A band gap of 4.29 eV, to within 0.20 eV, is the aim of a search among 11 crystals of three elements. Candidates are calculated one at a time with LDA in VASP. All calculations were performed on structures relaxed with r2SCAN. Each candidate is listed below with its mean atomic mass, known in advance.

```
candidate,structure,mean atomic mass (u)
CaSO4,Cmcm,22.69
LiAgCl2,R-3m,46.43
ZrNbSi4,F222,49.41
Sc2Ge2O7,C2/c,31.56
HfGeO4,I4_1/amd,52.52
Mo2AsN,Pmm2,70.21
Zn3HgS4,Pm,65.62
LaCuO2,P6_3/mmc,58.61
Ge2SiN4,I-42d,32.77
TiWS4,Imma,59.99
Sr2MgPd2,C2/c,82.48
```

Among crystals of three elements, a smaller band gap is mostly seen where the mean atomic mass is higher, according to earlier results. This guides the selection.

For CaSO4, taken first, the band gap is found to be 5.94 eV.

The value lies above the target. The next candidate, Ge2SiN4, has a higher mean atomic mass (32.77 u) and yields 2.69 eV.

From a linear estimate through the last two results, the target corresponds to a mean atomic mass of about 27.81 u. The closest remaining candidate is Sc2Ge2O7, with 31.56 u, which yields 4.28 eV.

The target value of 4.29 eV is reached with this crystal, after three runs in total.